This entry looks for a longitudinal speed of sound of 6.16 km/s, to within 0.10 km/s, among 13 crystals of space group P4/mmm, calculating one candidate at a time with MACE-MPA-0 in MACE.

The table below collects the volume per atom of each candidate, known from previous calculations.

| candidate | volume per atom (Å³) |
|---|---|
| Sc2PN | 15.41 |
| NiRu | 12.46 |
| TiAlIr2 | 14.50 |
| MgFeCo2 | 12.73 |
| SrCaRu2O6 | 12.40 |
| Mn2TeSe | 22.09 |
| ZnCoTe2 | 21.09 |
| RbHf2InO6 | 15.37 |
| ZnCuTe2 | 22.20 |
| Ti2RuMo | 15.23 |
| InNi6Sn | 12.98 |
| TiTa2Ru3 | 15.46 |
| NiMoSi2 | 12.64 |

Previous data on crystals of space group P4/mmm link a larger volume per atom to a lower longitudinal speed of sound in most cases, and that steers which candidate comes next.

Starting with InNi6Sn, the result is 5.28 km/s.

Since this falls short, a candidate with a smaller volume per atom is chosen: SrCaRu2O6 (12.40 Å³), which returns 6.44 km/s.

Too high. Next is MgFeCo2, which has a larger volume per atom (12.73 Å³), giving 5.85 km/s.

Below target, so the next pick is NiRu, whose volume per atom, 12.46 Å³, is smaller. Result: 6.15 km/s.

Found it. This crystal meets the tolerance after four runs.